### A search among crystals with the spinel structure for a chosen maximum zone-centre phonon frequency without LO shift

The task: among 8 crystals with the spinel structure, find one with a maximum zone-centre phonon frequency without LO shift of 621 cm⁻¹, within 4 cm⁻¹. Each candidate is calculated in turn with PBEsol in the unnamed code. The bulk modulus of every candidate is known from earlier calculations. Here they are.

```
candidate  bulk modulus (GPa)
Co2NiTe4               102.26
MnGa2O4                180.01
ZnGa2O4                187.06
Sc2ZnO4                161.92
MgIn2O4                140.95
CaIn2O4                131.17
TiCo2O4                200.68
MgRh2O4                184.26
```

We can use a trend here. Earlier results for crystals with the spinel structure show that the maximum zone-centre phonon frequency without LO shift is mostly higher where the bulk modulus is higher. This points to the next candidate. First up: ZnGa2O4, with a maximum zone-centre phonon frequency without LO shift of 682 cm⁻¹. Too high. We move to a lower bulk modulus and pick MnGa2O4 (180.01 GPa). The result is 667 cm⁻¹. The linear estimate is a bulk modulus of about 158.39 GPa. Nearest among the rest is Sc2ZnO4, with 161.92 GPa. Its result is 620 cm⁻¹. That is close enough to 621 cm⁻¹. The search ends after three runs.